# Search among crystals of two elements for a target maximum zone-centre phonon frequency without LO shift

Sought is a crystal among 14 crystals of two elements whose maximum zone-centre phonon frequency without LO shift is 638.17 cm⁻¹ (within 20.00 cm⁻¹). Candidates are calculated one after the other with PBE, using the unnamed code.

The volume per atom of each candidate, known from earlier calculations, is listed in the table below.

| candidate | volume per atom (Å³) |
|---|---|
| Ge3As4 (P6_3/m) | 27.78 |
| NiAu7 (Fm-3m) | 17.15 |
| AlCo (R-3m) | 12.38 |
| Al2S3 (R-3) | 18.04 |
| CaSe (rock salt) | 26.44 |
| CaF2 (fluorite) | 13.95 |
| CoRh (WC type) | 12.85 |
| CdSe (NiAs type) | 23.94 |
| Nb2Se5 (Cmmm) | 29.93 |
| FePd (R-3m) | 13.94 |
| MoSb (WC type) | 19.98 |
| AgMo (CsCl type) | 16.71 |
| TiO2 (P4_2/nmc) | 10.22 |
| Be12Pt (I4/mmm) | 8.44 |

Earlier results for crystals of two elements show that those with a larger volume per atom mostly have a lower maximum zone-centre phonon frequency without LO shift. This was used to guide the choice of candidates.

The first candidate is CaF2, for which 305.80 cm⁻¹ is obtained. Since the value is too low, a smaller volume per atom is looked for. Be12Pt (8.44 Å³) is chosen and gives 841.33 cm⁻¹. The linear estimate from the last two results is a volume per atom of about 10.53 Å³. The remaining candidate nearest to that is TiO2, at 10.22 Å³, and it gave 626.87 cm⁻¹. The search is complete at this point. The crystal sought is this one, found after three runs.